Question: at which biaxial strain in the (001) plane does the density of BaTiO3 (cubic perovskite) reach 6.119 g/cm³, within 0.020 g/cm³? We answer this with PBE calculations in VASP 6.6.1. The list of possible settings is fixed: -4.5, -3, -1.5 and 0 %. Runs at other settings are not possible.

Starting point: 0 %. This gives 5.895 g/cm³. So far the result is too low. From physics, stretching a crystal usually lowers its density. The next setting is chosen on the side this points to. −1.5 % gives 6.006 g/cm³.

A straight line through the last two runs reaches the target at about −3.0 %. The nearest available setting is −3 %, which gives 6.117 g/cm³. That is within the tolerance of the target. The search ends here.

The table below lists every run described above, in the order it was made.

```
strain (%)  density (g/cm³)
0                     5.895
−1.5                  6.006
−3                    6.117
```